Which crystal fits? A target volume per atom among crystals of space group P4/nmm

Which of 13 crystals of space group P4/nmm has a volume per atom of 16.64 Å³, within 0.50 Å³? We calculate the volume per atom for one candidate at a time. Each run uses SevenNet-l3i5+D3(BJ) in SevenNet 0.13.0. We already have the mean atomic mass of each candidate. The table shows these values.

| candidate | mean atomic mass (u) |
|---|---|
| LuBiS2O | 93 |
| BaCdAsF | 86 |
| CaHBr | 40 |
| LaBiSe2O | 104 |
| Na2InH4BrO4 | 26 |
| YClO | 47 |
| Na2InH4IO4 | 30 |
| NaZnP | 40 |
| LaIO | 94 |
| LiHO | 8 |
| YIO | 77 |
| Na2InH4ClO4 | 22 |
| RbKO | 47 |

The choice is guided by earlier results for crystals of space group P4/nmm. In those, the mean atomic mass and the volume per atom mostly increase together. A higher mean atomic mass therefore points to a larger volume per atom.

We begin with Na2InH4BrO4, which gives 13.51 Å³.

The result is below the target. The next candidate should have a higher mean atomic mass. We take YClO, whose mean atomic mass is 47 u. It gives 16.76 Å³.

The tolerance is met. We have found the crystal we were looking for.